Exercise: at which biaxial strain in the (11-20) plane does the volume per atom of Al3Ni2 (R-3m) reach 13.650 Å³, within 0.020 Å³? We answer this with calculations using PBEsol in VASP. Calculations are available only at 0, +1, +2 and +3 %.

The first setting is 0 %. The value there is 13.344 Å³. The value so far is too low. We know that stretching a crystal usually gives it more volume. So the next setting is +1 %, on the side this points to. It gives 13.491 Å³. Fit a straight line to the last two points. The target falls at about +2.1 %. So the next run is at +2 %. It gives 13.644 Å³. This value is close enough to the target of 13.650 Å³. The search stops here.